For SnPb2SeS2 (Imm2), the strain normal to the plane depends on the biaxial strain in the (001) plane. The aim is to find the setting that gives -1.160 % within a tolerance of 0.200 %, and LDA calculations in CP2K 2026.2 are used for this. Calculations can be carried out at the following settings only: -3, -1.5, +1.5 and +3 %.

The first run, at -3 %, gives 2.320 %. The next setting is fixed by the observation that a crystal that is stretched in a plane usually gets thinner across it. As the present value is too high, the run is made at -1.5 %. It gives 1.125 %.

Drawing a straight line through the two most recent results places the target at about +1.4 %. The calculation is carried out at +1.5 %, the setting closest to this, giving -1.065 %. The required value, -1.160 %, is reproduced within the tolerance, and the search is concluded.